We want to find the share of B replaced by Al at which the transverse speed of sound of BP (zinc blende) reaches 4.34 km/s, within 0.10 km/s. We answer this with calculations using PET-OMAD-S in UPET 0.3.1. Only the following settings are possible for the runs: 0, 25, 50, 75 and 100 %.

We start at 75 %. The result is 4.54 km/s.

The value is too high. With only one run, we do not know which direction helps. We try 100 % next and get 4.27 km/s.

This is within the tolerance, and the search is finished.

By interpolation between the runs, the exact target of 4.34 km/s lies at about 93.5 %.